The task is to determine the strain along [110] under uniaxial stress that brings the phonon-limited hole mobility at 300 K across the stress of LiZnAs (half-Heusler) to 231 cm²/(V s) ± 4 cm²/(V s), by calculations with r2SCAN in VASP. For the mobility, the bands were fitted to HSE06 in VASP, and the electron–phonon couplings come from a GGA in Quantum ESPRESSO. Results can be obtained at -2, -1, 0, +1 and +2 %, but not at intermediate settings.

At -2 %, the starting point, the result is 173 cm²/(V s). A value too low at the extreme setting leaves settings on one side only. Of these, 0 % comes next. Its result is 205 cm²/(V s). By a linear estimate from the two most recent runs, the target lies at about +1.6 %. At +2 %, the nearest available setting, the result is 254 cm²/(V s). The last two runs, joined by a straight line, meet the target near +1.1 %. Of the available settings, +1 % is closest. It gives 233 cm²/(V s). The search ends here, after four runs. The result is within the tolerance.